**Crystals of space group P-42_1m screened by minimum direct gap**

We have 8 crystals of space group P-42_1m to choose from. We want one with a minimum direct gap of 1.0 eV, give or take 0.1 eV. Each candidate is calculated in turn with PBEsol in the unnamed code. First, the formation energy of every candidate. Earlier calculations give these values:

| candidate | formation energy (eV/atom) |
|---|---|
| GeSnO4 | -1.707 |
| MgTaNbO6 | -2.845 |
| WO3 | -2.205 |
| SnSiO4 | -2.155 |
| BeTe3 | 0.213 |
| BaTe3 | -0.923 |
| MgTe3 | -0.230 |
| HfSnO4 | -2.593 |

Earlier results give us a rule of thumb for crystals of space group P-42_1m. When the formation energy is higher, the minimum direct gap is mostly smaller. This guides which candidate we try.

Our first calculation is for WO3. It gives 1.2 eV. Too high. The next candidate should have a higher formation energy. We choose SnSiO4, whose formation energy is -2.155 eV/atom, and get 2.0 eV. This is further from the target than before, even though SnSiO4 was chosen by the rule of thumb. Clearly the formation energy is not the only thing that matters. We keep going. We are above the target. So we look for a higher formation energy. BaTe3, at -0.923 eV/atom, gives 0.7 eV. The result is too low. We move to a lower formation energy and take GeSnO4 (-1.707 eV/atom). It gives 1.0 eV. The search is over after four runs: this crystal is the one we were looking for.